Using VASP at the r2SCAN level, I search 12 crystals of space group Pm-3m for a density of 18.3 g/cm³, with a tolerance of 0.4 g/cm³, calculating one candidate at a time. I use the known mean atomic mass of the candidates, given below, to guide the search.

| candidate | mean atomic mass (u) |
|---|---|
| Ba | 137 |
| Mg | 24 |
| Na3HSe | 30 |
| Ru | 101 |
| Pt | 195 |
| Al | 27 |
| Ti3AgN | 53 |
| La | 139 |
| Sn | 119 |
| Mg3SnO | 42 |
| Pd | 106 |
| Li | 7 |

In earlier results for crystals of space group Pm-3m, candidates with a higher mean atomic mass mostly showed a higher density. I choose the next candidate accordingly.

I begin with Mg and find a density of 1.5 g/cm³. The value lies below the target, so I select Pt, with a higher mean atomic mass of 195 u. I find 18.3 g/cm³. I therefore take this crystal as the one I was looking for, since its result meets the target within the tolerance. In total I made two runs.